Density across crystals that contain tin: search for a target value

Among 13 crystals that contain tin, we look for a density of 7.03 g/cm³, to within 0.30 g/cm³, running PBE in VASP 6.6.1 for one candidate after another.

Known values of mean atomic mass for the candidates are as follows.

\begin{tabular}{lr}
\hline
candidate & mean atomic mass (u) \\
\hline
Ag3Pt3SnSb (Pmm2) & 143.7 \\
Sn8Sb4Br3Cl (R-3m) & 107.0 \\
HfSi2Ge2SnN8 (Pm) & 43.6 \\
InSn (CsCl type) & 116.8 \\
GaSn (NiAs type) & 94.2 \\
SrTi2SnS6 (P4/mmm) & 49.4 \\
MnPtSn (half-Heusler) & 122.9 \\
CaCuSnO4 (I4mm) & 40.9 \\
Co3Pd3Sn2 (R-3m) & 91.7 \\
CuAu3Sn4 (C2/m) & 141.2 \\
HfFe2SnSb (I4mm) & 106.1 \\
Ba2Sn2Te3Se3 (P-6m2) & 113.2 \\
Ag2SnCl6 (P4/mnc) & 60.8 \\
\hline
\end{tabular}

Guiding the choice is a trend from earlier results for crystals that contain tin: those with a higher mean atomic mass mostly have a higher density. The first candidate is Ag2SnCl6, and its density comes out as 3.38 g/cm³. Since the result falls short of the target, Sn8Sb4Br3Cl follows, with a higher mean atomic mass of 107.0 u, and yields 5.56 g/cm³. Linear estimate: a mean atomic mass near 138.2 u. The closest remaining candidate is CuAu3Sn4 at 141.2 u, which yields 10.33 g/cm³. From the last two results, a straight line points to a mean atomic mass near 117.5 u. Running InSn, at 116.8 u, gives 6.96 g/cm³. That matches the target of 7.03 g/cm³, so this is the crystal the search was looking for. Total: four runs.